## Locating the strain along [001] under uniaxial stress that yields a desired volume per atom for Na2MgSe2 (Ibam)

At which strain along [001] under uniaxial stress does the volume per atom of Na2MgSe2 (Ibam) reach 25.770 Å³, within 0.040 Å³? We answer this with PET-OMat-S calculations in UPET. Runs can be carried out only at -2.4, -1.2, 0, +1.2 and +2.4 %, with no intermediate settings.

We start at 0 % and obtain 26.154 Å³. The value obtained so far is too high. It is known that stretching a crystal usually gives it more volume, so the search moves to -1.2 % and obtains 25.968 Å³. Drawing a straight line through the last two results points to about -2.5 %. The run at -2.4 %, closest to this, gives 25.790 Å³. This lies within the tolerance, and the search ends after three runs.